Among 9 crystals of space group P-1, I look for a density of 6.122 g/cm³ within 0.070 g/cm³. Each candidate is calculated in turn with r2SCAN in the unnamed code. Each candidate's mean atomic mass is known in advance, as listed in the following table.

```
candidate      mean atomic mass (u)
Sc2Al4GaInO12                  28.7
TaVO5                          44.6
RuP3                           48.5
Zr3HfSi8                       56.4
SiGe2SnO8                      35.0
MgSn3O4                        55.6
TaNb2WO8                       56.5
Ta2NbVSe8                      94.8
TaNbV2Se8                      84.0
```

Among crystals of space group P-1, a higher mean atomic mass has mostly gone with a higher density in earlier results, and I rely on this to choose among the candidates. TaNbV2Se8 is calculated first and gives 6.492 g/cm³. The result exceeds the target. I therefore choose TaNb2WO8, whose mean atomic mass is lower at 56.5 u, and obtain 8.116 g/cm³. With TaNb2WO8, the value moved away from the target. Evidently the mean atomic mass is not the only factor at play. With the result above the target, I move to SiGe2SnO8, whose mean atomic mass of 35.0 u is lower. The calculation gives 6.083 g/cm³. This crystal matches the target of 6.122 g/cm³ within the tolerance, so it is the one I was looking for. The search took three runs.